**Share of Sb replaced by P as a control parameter for the mean nearest-neighbour distance of AlSb (zinc blende)**

At which share of Sb replaced by P does the mean nearest-neighbour distance of AlSb (zinc blende) come to 2.46 Å, within 0.02 Å? This is determined from PBE+D3(BJ) calculations carried out in CP2K 2026.2. The set of settings at which runs are possible is limited to 0, 25, 50, 75 and 100 %.

Starting at 75 %, the calculation returns 2.42 Å. This is below the target. To establish which way the value changes, a second run is made at 25 %, with the result 2.52 Å.

The straight line through the two most recent results meets the target at roughly 55 %. At 50 %, the nearest setting that can be used, the calculation gives 2.47 Å. Since this is within the tolerance, the search terminates here, having required three runs.